Find the thickness of a film with (100) faces for which the band gap of YSc2Al2N5 (C2/m) equals 0.225 eV, within 0.030 eV. The calculations use PBE and run in VASP. Calculations are available only at 4.6, 9.2, 13.8 and 18.4 Å.

The first run is at 18.4 Å. It gives 0.573 eV. Since the first run sits at the end of the range and gives a value that is too high, only one direction is open. We try 9.2 Å. This gives 0.212 eV. The result lies within the tolerance. We are done after two runs.